What biaxial strain in the (11-20) plane puts the volume per atom of MgZn2CdO4 (R3m) at 13.54 Å³? Within 0.02 Å³ is good enough. We try settings one by one with MACE-MPA-0 in MACE. We can't pick any setting we like. We can run at 0, +1, +2 and +3 %, and only there.

Let's begin at 0 %. We get 13.40 Å³. Right now we are too low. Here is the physics: stretching a crystal usually gives it more volume. That points to +1 %. The result is 13.55 Å³. That is inside the tolerance. We end the search after two runs.